# Finding a wanted density among crystals that contain tellurium

Among 10 crystals that contain tellurium, one with a density of 5.03 g/cm³ is sought. The tolerance is 0.10 g/cm³. Candidates are calculated one after the other with PET-MAD-S 1.6+D3(BJ) in UPET. The mean atomic mass of every candidate is already known. It is listed below.

```
candidate	structure	mean atomic mass (u)
GaInTeSe	P-6m2	98
ScSb3Te4Se2	Pm	108
Zn4HgTe5	Imm2	110
GaInTe3	P6_3/mmc	113
Ga2In2TeSeS2	P3	80
ZnCd2Te3	P3m1	112
WTeS	P-3m1	114
Cd4Te2SeS	Pmm2	102
Bi2TeSe2	C2/m	141
Mg2Ag4Ge2Te5S3	P1	85
```

The candidates are crystals that contain tellurium. For such crystals that contain tellurium, earlier results link a higher mean atomic mass with a higher density in most cases. The choice relies on this link. The first candidate is Zn4HgTe5. Its density comes out at 6.26 g/cm³. The result is too high. Next comes GaInTeSe, with a lower mean atomic mass of 98 u. Its value is 5.46 g/cm³. Linear estimate: the target lies at a mean atomic mass of about 92 u. Among those left, Mg2Ag4Ge2Te5S3 is closest, with 85 u. It gives 5.19 g/cm³. The result is above the target. So a crystal with a lower mean atomic mass comes next: Ga2In2TeSeS2, at 80 u. It yields 4.97 g/cm³. This is the crystal sought. The search is complete.